**Choice of pressure for a target lattice parameter a in Si5Ge3Sn2 (R3m)**

For Si5Ge3Sn2 (R3m), the lattice parameter a is to be brought to 4.046 Å, within 0.002 Å, by choice of pressure. Each run is a calculation with GFN1-xTB in tblite 0.8.0. The set of settings for which results can be obtained is limited to 0, 0.5, 1 and 2 GPa.

A first calculation at 0 GPa returns 4.069 Å. The current result is too high. It is known that pressure usually shortens the lattice parameters. The search therefore moves to 1 GPa, which yields 4.047 Å. The result lies within the tolerance, and the search stops here, after two runs.